The question is this. At which biaxial strain in the (110) plane does the maximum zone-centre phonon frequency without LO shift of ZnO (zinc blende) reach 750 cm⁻¹, within 5 cm⁻¹? Calculations with Tersoff in LAMMPS 22 Jul 2025 will answer it. Calculations are available only at the following settings: -4.5, -3, -1.5 and 0 %.

At 0 %, the starting point, the value is 661 cm⁻¹. The value from the first run is too low. That run used the outermost setting, so nothing lies further in that direction. We therefore turn to −1.5 %, and obtain 702 cm⁻¹.

A straight line through the last two runs reaches the target at about −3.3 %. The nearest available setting is −3 %. It gives 737 cm⁻¹. Progress was made, but not enough. Moving further, to −4.5 %, we obtain 753 cm⁻¹. That value falls within the tolerance, and the search stops here.